# Selecting from crystals of space group Pm by mean nearest-neighbour distance

The question is which of 13 crystals of space group Pm reaches a mean nearest-neighbour distance of 2.386 Å, with a tolerance of 0.030 Å. Candidates are calculated individually with PBE in VASP.

The following table gives the known mean atomic mass of each candidate.

```
candidate     mean atomic mass (u)
Ta3AgW4                      173.3
Mg2Hg3Pt3                    154.5
ZnCdSeS                       72.2
WSnO5                         54.6
Ni8Si3Ge5                     57.3
CoRu3Si4                      59.3
Mg6AlB3S12                    26.8
VPtSiGe                       86.7
GaSbAsP                       74.3
B4Sb2AsP                      49.1
PdRu3Si2Ge2                   76.4
AlGaIn2As2P2                  67.3
Cd8Te3Se2S3                   96.0
```

To steer the search, the trend from earlier results for crystals of space group Pm is used. Where the mean atomic mass is higher, the mean nearest-neighbour distance is mostly larger as well.

1. Starting with PdRu3Si2Ge2, the result is 2.457 Å.
2. The result is too high, so the next candidate has a lower mean atomic mass: AlGaIn2As2P2, at 67.3 u. It gives 2.470 Å.
3. The result for AlGaIn2As2P2 moved away from the target, against the rule of thumb, so mean atomic mass alone does not decide the outcome. The search continues. To bring the value down, WSnO5 is calculated next, with a lower mean atomic mass of 54.6 u. It yields 1.910 Å.
4. Fitting a straight line to the last two points gives a target mean atomic mass near 65.4 u. CoRu3Si4, with 59.3 u, is the nearest candidate left and gives 2.398 Å.

With this result the target of 2.386 Å is met, and the search stops after four runs.